## Setting the volume per atom of Zr2SN2 (P6_3/mmc) by varying the pressure

Which pressure gives Zr2SN2 (P6_3/mmc) a volume per atom of 14.152 Å³, allowing 0.020 Å³? The answer comes from calculations with PET-MAD-S 1.6+D3(BJ), run in UPET. Runs can only be done at 0, 1.5, 3 and 4.5 GPa. Nothing in between is available.

The first run, at 0 GPa, gives 14.421 Å³. We know that pressure lowers the volume per atom. With the value so far too high, the next setting to try is 3 GPa. It gives 14.165 Å³. This meets the tolerance, which ends the search after two runs.